Step by step: choosing the biaxial strain in the (0001) plane for a wanted volume per atom in BN (wurtzite)

In this example, the question is at which biaxial strain in the (0001) plane the volume per atom of BN (wurtzite) reaches 6.02 Å³, within 0.01 Å³. To answer it, we run calculations with GFN1-xTB in tblite. Keep in mind that runs can only be done at the following settings: 0, +0.5, +1 and +1.5 %.

Starting at 0 %, the result is 5.91 Å³. So far the value is too low. Since stretching a crystal usually gives it more volume, the next setting should lie on the side this points to, so we try +1 %. It gives 6.02 Å³. Here the result matches the target of 6.02 Å³ within the tolerance, and the search ends.